The search covers 11 films with (001) faces. The goal is an ionisation energy of 8.35 eV, within 0.20 eV. One by one, candidates get an HSEsol calculation in the unnamed plane-wave code. The structures themselves were not relaxed here. That was done before, with PBEsol. Past calculations have worked out the band gap for each of these crystals. The table below collects them.

| candidate | crystal structure | film | band gap (eV) |
|---|---|---|---|
| Ti3Se2O4(001) | – | 7 Å, Se at the surface | 1.4 |
| ZrO2(001) | Pnma | 19.4 Å | 5.4 |
| YbTe(001) | – | 12 Å, Yb at the surface | 1.0 |
| HfTiO4(001) | P-42_1m | 18.5 Å | 4.0 |
| YSc2N3(001) | Immm | 9.8 Å | 1.0 |
| MgO(001) | rock salt | 12.6 Å | 5.1 |
| NiWO4(001) | P2/c | 4.9 Å | 3.6 |
| GdNbO4(001) | I4_1/a | 11.0 Å | 5.2 |
| Ti3S2O4(001) | – | 7 Å, S at the surface | 2.0 |
| Cs2O(001) | Pnnm | 6.3 Å | 1.1 |
| TiO2(001) | – | 7 Å, O at the surface | 2.9 |

Among films with (001) faces, a larger band gap mostly goes with a higher ionisation energy, according to earlier results. The search uses this to pick the next candidate.

The first candidate is Ti3S2O4(001). Its ionisation energy comes out at 7.57 eV. That falls short. Next is TiO2(001), whose band gap is larger at 2.9 eV. The calculation yields 7.21 eV. The rule of thumb fails for TiO2(001). Its result lies further off. Clearly the band gap is not the only factor, so the search goes on. To bring the value up, we need a larger band gap. HfTiO4(001) has 4.0 eV and gives 6.01 eV. Against expectation, HfTiO4(001) moved the value away from the target. The band gap is only part of the story. We keep looking. To bring the value up, we need a larger band gap. GdNbO4(001) has 5.2 eV and gives 8.25 eV. This is the crystal the search was looking for.